# Mean nearest-neighbour distance of MgF2 (rutile) as a function of biaxial strain in the (001) plane

At which biaxial strain in the (001) plane does the mean nearest-neighbour distance of MgF2 (rutile) come to 1.973 Å? The answer is found by calculations with LDA in CP2K. A deviation of up to 0.002 Å is accepted. Runs are possible only at the following settings: -1, -0.5, 0, +0.5 and +1 %.

A first calculation is made at 0 %. It returns 1.965 Å. The value so far is too low. Since stretching a crystal usually moves its atoms apart, the next setting is taken from the side this points to. That setting is +1 %. It gives 1.983 Å. A linear estimate from the last two runs puts the target near +0.44 %. The closest setting that can be used is +0.5 %. It gives 1.974 Å. The result matches the target of 1.973 Å within the tolerance. No further runs are needed.